Target: a mean nearest-neighbour distance of 2.3705 Å for CrMoGe2S2 (P2/m), within 0.0010 Å, reached by adjusting the biaxial strain in the (001) plane. Each run is a PBEsol calculation in the unnamed plane-wave code. Runs are restricted to the settings -3, -1.5, 0, +1.5 and +3 %.

A first run at +1.5 % gives 2.3669 Å.

So far the result is too low. It is known that stretching a crystal usually moves its atoms apart. The next setting was therefore +3 %, which gave 2.3706 Å.

With this, the target of 2.3705 Å is matched within the tolerance. The search ends here.

Interpolation between runs puts exactly 2.3705 Å at about +2.96 %.